## A search over crystals of space group Pmma for a target density of states near the Fermi level

Among 9 crystals of space group Pmma, which one has a density of states near the Fermi level close to 0.924 states/eV per atom? We accept anything within 0.020 states/eV per atom. Each run is an LDA calculation in SIESTA.

One thing is known in advance: the mean atomic mass. This table gives it for each candidate.

| candidate | mean atomic mass (u) |
|---|---|
| IrW | 188.0 |
| TiPt | 121.5 |
| AgW | 145.9 |
| PtMo | 145.5 |
| TiPd | 77.1 |
| IrMo | 144.1 |
| CuAuSn2 | 124.5 |
| PtW | 189.5 |
| NbIr | 142.6 |

We can lean on earlier results for crystals of space group Pmma. In those, the density of states near the Fermi level is mostly lower where the mean atomic mass is higher. So we pick candidates with that in mind.

The first candidate is CuAuSn2. Its density of states near the Fermi level comes out at 0.337 states/eV per atom. The result is too low, so the next mean atomic mass should be lower. TiPd has 77.1 u. It gives 1.166 states/eV per atom. Above target. We go to TiPt, with its higher mean atomic mass of 121.5 u, and get 1.010 states/eV per atom. Start with the rule that guided the search. Combined with our results, it says the mean atomic mass should lie between 121.5 u and 124.5 u. Then compare that with the candidates still untried. There is no overlap. The nearest we came was 1.010 states/eV per atom, for TiPt. So we stop here without finding the crystal we wanted.